Among 10 crystals that contain iridium, we look for one with a net spin moment per atom of 0.782 μB, to within 0.020 μB. Candidates are calculated one after another with PBE in VASP.

Earlier calculations give the mean nearest-neighbour distance of each candidate:

```
candidate,structure,mean nearest-neighbour distance (Å)
FePt2Ir,Heusler,2.69
Mn6FeIrN2,Fm-3m,2.03
Sr2MgIrO6,Fm-3m,2.13
CoIrW5Mo,Pmm2,2.54
Na4IrRuO6,C2,2.13
CoIr2,CdI2 type,2.59
CoIrBi2O6,P4mm,2.06
Ta2AlCo8Ir,Cm,2.53
CrIrO4,Cmmm,1.93
Ca2LaIrO6,R-3,2.11
```

Earlier results for crystals that contain iridium show that those with a larger mean nearest-neighbour distance mostly have a larger net spin moment per atom. This guides the choice of the next candidate. For the first candidate, CrIrO4, the result is 0.000 μB. The result is too low. With a larger mean nearest-neighbour distance of 2.69 Å, FePt2Ir is next and gives 0.783 μB. This crystal is the one sought, and the search ends.